Our candidates are 12 crystals of space group Cm. The goal is an effective electron mass of 0.225 mₑ, within 0.010 mₑ. Each calculation uses r2SCAN in GPAW and covers one crystal. Before these calculations, the structures had been relaxed with PBEsol. We already know the minimum direct gap of each candidate from earlier calculations:

| candidate | minimum direct gap (eV) |
|---|---|
| Ga6SbAs2P3 | 0.736 |
| ScAlGaInO6 | 3.659 |
| GaAl3N4 | 4.182 |
| TlGeI2Br | 0.968 |
| Na2HgSiTeSe3 | 1.413 |
| Lu2AlGaS5O | 1.384 |
| NaPTeH2O3 | 3.411 |
| LuGa3O6 | 2.877 |
| Al2Ga4As5P | 1.467 |
| Al2PN | 1.030 |
| CsGeI2Br | 0.814 |
| In7SbAs2P4 | 0.329 |

Earlier results give us a rule of thumb for crystals of space group Cm. When the minimum direct gap is larger, the effective electron mass is mostly larger too. This guides which candidate we try. Our first calculation is for Lu2AlGaS5O. It gives 0.370 mₑ. Too high. The next candidate should have a smaller minimum direct gap. We choose In7SbAs2P4, whose minimum direct gap is 0.329 eV, and get 0.040 mₑ. Using a straight line through the last two results, we aim for a minimum direct gap near 0.920 eV. The best match left is TlGeI2Br, at 0.968 eV. It gives 0.230 mₑ. That is close enough to 0.225 mₑ. This crystal is the one we wanted.